**Nb3W4Mo (Cmm2): setting the strain normal to the plane by biaxial strain in the (001) plane**

For Nb3W4Mo (Cmm2), the question is which biaxial strain in the (001) plane gives a strain normal to the plane of 2.057 %, to within 0.200 %. It is answered with vdW-DF calculations in SIESTA 5.4.2. Runs can be performed only at -2, -1, +1 and +2 %.

The search starts at −1 %, which gives 1.003 %.

So far the value is too low. It is known that a crystal that is stretched in a plane usually gets thinner across it. Accordingly, −2 % is tried next and gives 2.034 %. This is within the tolerance, so the search ends.